# Among crystals that contain calcium, a crystal with the wanted formation energy

We search 14 crystals that contain calcium for a formation energy of −0.78 eV/atom, within 0.10 eV/atom, and calculate the formation energy for one candidate at a time with PBEsol in VASP.

Earlier calculations supply the mean nearest-neighbour distance for all candidates, and I list them here.

\begin{tabular}{lr}
\hline
candidate & mean nearest-neighbour distance (Å) \\
\hline
CaBe2As2 (P-3m1) & 2.435 \\
Ca3AsF3 (Pm-3m) & 2.662 \\
CaZr2PbO6 (R3m) & 2.095 \\
BaSrCa2Sn2 (Pmn2\_1) & 3.296 \\
CaMg2Bi2 (P-3m1) & 2.986 \\
Ca2InPO2 (I4/mmm) & 2.324 \\
CaTa2O6 (P4\_2/mnm) & 2.018 \\
BaCaHf2O6 (Amm2) & 2.143 \\
Ca3ZrSn2O9 (Cmmm) & 2.128 \\
Ca2MgP2O8 (R-3m) & 1.688 \\
CaHf2SnO6 (Amm2) & 2.101 \\
Ca4BiAsO (Cmcm) & 2.635 \\
Cs2CaCl4 (I4/mmm) & 2.880 \\
CaSn3Se4 (Pm-3m) & 2.971 \\
\hline
\end{tabular}

Earlier results show a trend for crystals that contain calcium. When their mean nearest-neighbour distance is larger, their formation energy is mostly higher as well, so I let this guide the choice.

The first candidate is CaMg2Bi2, and its formation energy is −0.57 eV/atom. With the result above the target, we turn to a smaller mean nearest-neighbour distance. The candidate CaSn3Se4 has a mean nearest-neighbour distance of 2.971 Å and gives −0.85 eV/atom. At −0.85 eV/atom, CaSn3Se4 matches the target of −0.78 eV/atom within the tolerance. In all, we make two runs.